At which strain along [111] under uniaxial stress does the volume per atom of Li2CuSb (F-43m) reach 15.41 Å³, within 0.02 Å³? Runs with PBEsol in VASP answer this. Runs are restricted to -2, -1, 0, +1 and +2 %, and the search is confined to these settings.

The first run, at 0 %, gives 15.29 Å³. It is known that stretching a crystal usually gives it more volume. Because the current value is too low, the next run used +1 % and obtained 15.41 Å³. That result is within the tolerance, and the search stops after two runs.